This brief looks for the share of Pb replaced by Ag at which PbSe (rock salt) has a lattice parameter a of 6.17 Å, to within 0.01 Å. The calculations use PBE and are run with VASP. For reference, the available settings are 0, 6.25, 12.5 and 25 %, and no others.

At 25 %, the first calculation yields 6.06 Å.

Since the first run already used the outermost setting and fell short, only one side of the range is left to try. With 6.25 %, the value comes out at 6.17 Å.

That is close enough to the target of 6.17 Å, and the search stops here.